### Finding the biaxial strain in the (0001) plane that gives AlBN2 (P3m1) a chosen band gap

The task is to find the biaxial strain in the (0001) plane at which AlBN2 (P3m1) has a band gap of 3.4 eV, within 0.1 eV. Calculations with PBEsol, run in VASP, provide the answer. The available runs cover -3.6, -2.4, -1.2 and 0 % and nothing in between.

The first run, at 0 %, gives 4.0 eV. An extreme setting was tried first, and the result was too high. The settings on the far side of it do not exist, so the search turns to -1.2 %. This run gives 3.9 eV. Since the last step helped but fell short, the next run is at -2.4 %, further in the same direction. It returns 3.6 eV. A linear estimate from the last two results points to about -3.2 %. We run the nearest available setting, -3.6 %, and get 3.4 eV. With the target reached within the tolerance, no further runs are needed. In total the search took four runs.